At what share of Pb replaced by Sn does PbTe (rock salt) reach an entropy at 298 K of 54.48 J/(K·mol of atoms), to within 0.20 J/(K·mol of atoms)? I run PBEsol calculations in VASP 6.6.1 to answer that. Keep in mind that the setup allows 0, 25, 50, 75 and 100 % and nothing else.

Starting at 25 %, I get a value of 53.87 J/(K·mol of atoms). The value lies below the target. To find the direction, I add a run at 0 %, which gives 54.60 J/(K·mol of atoms). This meets the target 54.48 J/(K·mol of atoms) within the tolerance, so no further runs are needed.